**Tuning the band gap of Mg6ZnCdO8 (P2/m) by biaxial strain in the (010) plane**

For Mg6ZnCdO8 (P2/m), the question was at which biaxial strain in the (010) plane its band gap would equal 2.66 eV, to within 0.01 eV. Runs with PBEsol in Quantum ESPRESSO were made to answer it. Runs could be performed only at 0, +0.5, +1 and +1.5 %.

A first run was made at 0 % and gave 2.70 eV. At the outermost setting the value was too high. This left the settings on one side only, and of these +0.5 % was taken next. It gave 2.66 eV. Since this fell within the tolerance, the search stopped after two runs.